The biaxial strain in the plane normal to [001] is varied until the energy above the undeformed crystal of CsSnI3 (cubic perovskite) comes to 7.3 meV/atom, within 0.5 meV/atom. The runs use PBEsol in the unnamed code. The search is limited to the settings +0.6, +1.2, +1.8, +2.4 and +3 %, since runs are possible there and nowhere else.

The first setting is +0.6 %, and it gives 0.5 meV/atom. So far the result is too low. It is known that the energy rises as the crystal is deformed further. This points to +1.2 % as the next setting, which gives 1.9 meV/atom. The last step went the right way but not far enough. The next run, further on at +2.4 %, gives 7.3 meV/atom. This is within the tolerance. The search is complete.

The runs above are gathered in one table, in the order of calculation.

```
strain (%)  energy above the undeformed crystal (meV/atom)
0.6                                                    0.5
1.2                                                    1.9
2.4                                                    7.3
```